# The strain along [0001] under uniaxial stress at which Ti4C3 (R3m) reaches a chosen volume per atom

Problem: find the strain along [0001] under uniaxial stress for which the volume per atom of Ti4C3 (R3m) is 11.836 Å³, within 0.020 Å³. Method: calculations with MACE-MPA-0, carried out in MACE. Calculations can only be carried out at the following settings: -2, -1, 0, +1 and +2 %.

The first run, at 0 %, gives 11.745 Å³. It is known that stretching a crystal usually gives it more volume. Since the value so far is too low, this points the search toward +1 %, and that setting gives 11.832 Å³. The search is therefore complete after two runs, with the result within the tolerance.